At which biaxial strain in the (001) plane does the volume per atom of Ba2ZrTiO6 (Amm2) reach 14.030 Å³, within 0.030 Å³? Calculations with PET-OMAD-S in UPET answer this. Results can be obtained at 0, +1, +2 and +3 % only.

A first calculation at 0 % yields 13.837 Å³.

So far the value is too low. It is known that stretching a crystal usually gives it more volume. This points to +1 % as the next setting. The result is 14.023 Å³. The result is close enough to the target. No further runs are needed.